Which of these 11 crystals that contain indium comes to a Debye temperature of 298.16 K, within 10.00 K? Each is calculated in turn with PET-MAD-S 1.6 using UPET.

The mean atomic mass of each candidate is already known and listed below.

```
candidate,mean atomic mass (u)
La2InAu2Ge (P3m1),143.2
GaIn6As5N2 (R3m),82.9
Ga4In4As3P5 (P1),69.9
ScInN2 (R3m),46.9
GaIn2AsP2 (Cm),72.7
Ca4InBi (P4mm),80.7
Ga2InSb3 (Imm2),103.3
In2Ag7Au2Sn (Amm2),124.8
Be2InCuS4 (I-42m),40.6
Al5InAs5P (Pm),54.6
Ca2InAgSe4 (I-42m),77.3
```

For crystals that contain indium, previous calculations show a trend: as the mean atomic mass rises, the Debye temperature mostly falls. A higher mean atomic mass therefore suggests a lower Debye temperature.

The first candidate is Ga4In4As3P5, with a Debye temperature of 315.26 K. To lower the result, we choose Ca2InAgSe4, whose mean atomic mass of 77.3 u is higher. The calculation gives 109.12 K. The last two results, joined by a straight line, reach the target at a mean atomic mass of about 70.5 u. Next comes GaIn2AsP2, the closest left at 72.7 u, which gives 303.03 K. The search stops here, since this crystal meets the requirement. It took three runs.